Which of these 14 crystals that contain indium reaches a band gap of 1.103 eV, within 0.200 eV? Candidates are calculated singly with HSE03 in VASP 6.6.1. Structures: relaxed with PBEsol before the calculations reported here. The mean atomic mass of each candidate is already known:

| candidate | structure | mean atomic mass (u) |
|---|---|---|
| GaInBi2 | R3m | 151 |
| ScAlInN3 | P3m1 | 38 |
| KInTe2 | I4/mcm | 102 |
| InSb | wurtzite | 118 |
| ZnIn2Se4 | I-4 | 87 |
| GaInSbP | Pmm2 | 84 |
| InAu2As2P | P3m1 | 115 |
| GaIn3Te4 | I-42m | 116 |
| GaInAsP | Pmm2 | 73 |
| ScAlIn2O6 | R3 | 40 |
| InBO3 | R-3c | 35 |
| InAlSb2 | P-4m2 | 96 |
| AlGaIn2SbAs3 | Amm2 | 84 |
| AlIn2N3 | P-3m1 | 50 |

Use the trend found earlier for crystals that contain indium: a higher mean atomic mass mostly means a smaller band gap.

We start with InAu2As2P: 0.000 eV.

To bring the value up, we choose a lower mean atomic mass. ZnIn2Se4 has 87 u and gives 1.724 eV.

By a straight line through the last two points, the target needs a mean atomic mass near 97 u. InAlSb2, with 96 u, is closest among the rest and yields 1.127 eV.

This crystal meets the tolerance and ends the search.